Matching a desired ionisation energy within a set of films that contain indium

Among 9 films that contain indium, I looked for one with an ionisation energy of 4.5 eV within 0.1 eV, calculating the ionisation energy with HSE06@PBE in GPAW for one candidate at a time. All calculations start from structures that I relaxed previously with PBE. Earlier calculations provide the band gap for each of the candidates. These values are collected in the table below.

```
candidate          crystal structure                     film  band gap (eV)
AlInAsP(11-20)                   R3m                    4.1 Å          2.631
Al2Ga2InAs5(010)                  Cm                    4.1 Å          2.398
GaInAsP(11-20)                   R3m                    4.1 Å          2.392
Al5InN6(10-10)                  P31m                   14.4 Å          3.656
In5Sb2As3(110)                     –  11 Å, Sb at the surface          0.836
In6BiSb2AsP2(100)                  –   9 Å, Bi at the surface          0.714
AlGaInP3(010)                   Imm2                    6.0 Å          1.124
In2S3(0001)                     R-3c                   11.9 Å          1.705
KInTe2(101)                   I4/mcm                   11.4 Å          1.968
```

I chose candidates using a trend seen in earlier results for films that contain indium: those with a larger band gap mostly also have a higher ionisation energy. I started the search with In5Sb2As3(110), whose ionisation energy came out as 4.8 eV. Since the result is above the target, the next candidate was In6BiSb2AsP2(100), with a smaller band gap of 0.714 eV. This gave 4.5 eV. This crystal is therefore the one I was looking for.